I look for the pressure at which the mean nearest-neighbour distance of BeSO4 (I-4) comes to 1.4883 Å, within 0.0006 Å, using PBEsol in Quantum ESPRESSO. I could only run the calculations at 0, 4, 8, 12 and 16 GPa.

I start at 12 GPa, which gives 1.4899 Å.
The last result was too high. Since pressure usually brings the atoms closer together, the target lies toward 16 GPa, and that run gave 1.4871 Å.
No setting meets the tolerance. The target of 1.4883 Å lies between the results for 12 GPa and 16 GPa, which are neighbours, but neither is close enough. The closest is 16 GPa with 1.4871 Å, and a straight line between the two results reaches the target at about 14.3 GPa.